Refractive index at 193 nm of In3Os (P4_2/mnm) as a function of share of Os replaced by Fe

The aim is to find the share of Os replaced by Fe at which In3Os (P4_2/mnm) has a refractive index at 193 nm of 0.626, within 0.020. The refractive index at 193 nm is calculated with r2SCAN in VASP. Calculations are available only at 0, 25, 50 and 100 %.

We start at 0 %, which gives 1.020. Settings on only one side remain after the first run, at an extreme setting, returned a value that is too high. Running 25 % next gives 0.950. The last step went in the right direction but not far enough, so the next run is at 50 %. It gives 0.856. This step was in the right direction but too short. Continuing to 100 % gives 0.621. With this result inside the tolerance, the search is complete after four runs.